### Adjusting pressure to obtain a given lattice parameter a for SnGeSiC (Pmm2)

At which pressure does the lattice parameter a of SnGeSiC (Pmm2) reach 3.13 Å, within 0.01 Å? Calculations with rev-vdW-DF2 in CP2K are used to answer this. Calculations are available at 0, 4, 8, 12 and 16 GPa and at no other settings.

A first calculation is made at 0 GPa and returns 3.28 Å. With the current result too high, the next step follows from the fact that pressure usually shortens the lattice parameters. That step is 8 GPa, and its value is 3.20 Å. Drawing a straight line through the two latest points, one expects the target at roughly 15.0 GPa. At 16 GPa, the nearest setting available, the calculation gives 3.13 Å. This lies within the tolerance of the target, and the search ends after three runs.